### Search over biaxial strain in the (111) plane for a target mean nearest-neighbour distance of InP (zinc blende)

This section finds the biaxial strain in the (111) plane giving InP (zinc blende) a mean nearest-neighbour distance of 2.5435 Å, within 0.0004 Å, using Vashishta calculations in LAMMPS 22 Jul 2025. The data set contains runs at -0.75, 0, +0.75 and +1.5 % and at no other settings.

The search starts at 0 %, which gives 2.5411 Å. Value so far: too low. Physically, stretching a crystal usually moves its atoms apart. The search therefore moves to +0.75 %, with the result 2.5423 Å. A straight line through the last two runs reaches the target at about +1.50 %. The nearest available setting is +1.5 %, which gives 2.5434 Å. This value meets the target within the tolerance, and the search is finished after three runs.